To find the biaxial strain in the (001) plane that brings the phonon-limited hole mobility at 300 K of BN (zinc blende) to 722.1 cm²/(V s), within a tolerance of 20.0 cm²/(V s), a sequence of PBEsol calculations was run with Quantum ESPRESSO. Mobilities combine HSE06 bands (VASP) with GGA electron–phonon couplings (Quantum ESPRESSO). It should be kept in mind that the available settings are limited to -4.5, -3, -1.5 and 0 %.

The opening run is made at 0 % and returns 344.7 cm²/(V s). A value that is too low at the very end of the range leaves only the settings on one side to be tried, and the search accordingly moved to −3 %, where the result was 720.8 cm²/(V s). The result is therefore close enough to the target, and the search concluded after two runs.